We searched 12 crystals of space group P3m1 for one with a mean nearest-neighbour distance of 2.1103 Å, to within 0.0200 Å. Candidates were calculated one after the other with PET-OMat-S+D3(BJ) in UPET 0.3.1.

We list below the mean atomic mass of all candidates, which is known beforehand.

| candidate | mean atomic mass (u) |
|---|---|
| Zn3Te2Se | 88.39 |
| AlGa4In3Se8 | 80.13 |
| GaIn2N3 | 56.90 |
| WMoSe3S | 91.46 |
| GaIn3TeSeS2 | 85.61 |
| GaIn5N6 | 60.66 |
| Mo4Te3Se4S | 92.88 |
| Zn2PI | 72.16 |
| Hf2Se3S | 104.33 |
| ZrHf2Se2S4 | 81.60 |
| SiGeP2 | 40.67 |
| Ga3SbAs2 | 80.13 |

In earlier results for crystals of space group P3m1, the mean atomic mass and the mean nearest-neighbour distance mostly rise together, so that a higher mean atomic mass goes with a larger mean nearest-neighbour distance. We use this to pick candidates.

1. The first candidate is Mo4Te3Se4S, whose mean nearest-neighbour distance comes out as 2.5577 Å.
2. The value lies above the target. A crystal with a lower mean atomic mass is therefore next: GaIn2N3, whose mean atomic mass is 56.90 u. It gives 2.0566 Å.
3. A linear estimate from the last two results places the target near a mean atomic mass of 60.76 u. The closest remaining candidate is GaIn5N6, at 60.66 u, which gives 2.1117 Å.

This crystal therefore meets the requirement, and no further candidates need to be calculated.